Target: a shear modulus of 12.31 GPa, tolerance 1.00 GPa, among 11 crystals that contain zinc. The calculations use SevenNet-0+D3(BJ) in SevenNet 0.13.0 and treat one candidate at a time.

The table lists the mean nearest-neighbour distance of every candidate, taken from earlier calculations.

```
candidate      structure  mean nearest-neighbour distance (Å)
SrZnNF            P4/nmm                                 2.28
Zn2SiSnO6             R3                                 1.89
MgZnCd4O6             C2                                 2.06
Mg3ZnCd2Se6           P1                                 2.54
MgZnSe2           Pmn2_1                                 2.48
MnZnCd2Te4            Cm                                 2.70
ZnO          zinc blende                                 1.99
CaZnCl4             P2/m                                 2.51
ZnCd2O3           Cmc2_1                                 2.06
Mg10ZnCdO12          P-1                                 2.10
ZnAlGaSiAs4          I-4                                 2.40
```

Earlier results on crystals that contain zinc guide the selection. Where the mean nearest-neighbour distance is larger, the shear modulus is mostly lower. We start with Mg10ZnCdO12. Its shear modulus comes out as 84.99 GPa. Since the value is too high, we choose MnZnCd2Te4, whose mean nearest-neighbour distance is larger at 2.70 Å. Its result is 8.85 GPa. Since the value is too low, we choose Mg3ZnCd2Se6, whose mean nearest-neighbour distance is smaller at 2.54 Å. Its result is 15.03 GPa. After three runs, no candidate remains in the expected range. Judging by the results and the rule behind the search, the wanted crystal should have a mean nearest-neighbour distance between 2.54 Å and 2.70 Å. No untried crystal lies there. The closest result comes from Mg3ZnCd2Se6, with 15.03 GPa.